# Target Young's modulus search in crystals that contain carbon

This search goes through 14 crystals that contain carbon, calculating the Young's modulus of each in turn with PET-OMAD-S in UPET, until one reaches 152.4 GPa within 10.0 GPa.

Known values of the formation energy, from earlier calculations, for each candidate:

```
candidate         formation energy (eV/atom)
TiTa2Nb2C5 (Cm)                      -0.7497
TiNbC2 (P-6m2)                       -0.5377
Hf2TaC3 (C2/m)                       -0.9579
Hf4SiC (Imma)                        -0.3772
TiTa2MoC2 (P3m1)                     -0.5791
Ge4SnPb4C (R3m)                       0.5567
ZrTiC2 (P4/mmm)                      -0.8341
Si5C (P3m1)                           0.2369
TaV5CN5 (P3m1)                       -1.0823
Ti4Mo4C5 (Cm)                        -0.5421
Hf3CN2 (P2_1/m)                      -1.6957
Ta3NbC4 (Pm-3m)                      -0.6756
Nb8CN7 (C2/m)                        -1.2590
TaW2CN2 (Amm2)                       -0.5225
```

Among crystals that contain carbon, earlier results show that a higher formation energy mostly goes with a lower Young's modulus, and the choice follows this. First up: ZrTiC2, with a Young's modulus of 357.8 GPa. Above target, so the search moves to a higher formation energy: Si5C at 0.2369 eV/atom gives 146.8 GPa. Si5C meets the target of 152.4 GPa with 146.8 GPa, after two runs.